Finding the biaxial strain in the (100) plane at which TiTaSi4 (P2/c) reaches a target strain normal to the plane

Calculations with PBEsol in the unnamed plane-wave code are used to locate the biaxial strain in the (100) plane at which TiTaSi4 (P2/c) has a strain normal to the plane of 0.37 %, within 0.07 %. Calculations are available only at -1.5, -0.75, +0.75 and +1.5 %.

Beginning at +0.75 %, the calculation returns -0.35 %. So far the value is too low. It is known that a crystal that is stretched in a plane usually gets thinner across it. The next run accordingly used -0.75 % and obtained 0.36 %. This lies within the tolerance, and the search ends after two runs.